Pressure as a handle on the Fermi velocity of NiAs (NiAs type)

We look for the pressure that gives NiAs (NiAs type) a Fermi velocity of 5.94 ×10⁵ m/s, within 0.02 ×10⁵ m/s, using LDA calculations in Elk 10.4.9. The crystal structures were relaxed beforehand with PBEsol, a different method from the one used for these values. Runs can only be set up at the following settings: 0, 2.5, 5, 7.5 and 10 GPa.

Starting at 2.5 GPa, the result is 5.86 ×10⁵ m/s. Next, to find out which way to move from a value that is too low, we run at 5 GPa: 5.94 ×10⁵ m/s. This result lies within the tolerance, and the search ends here.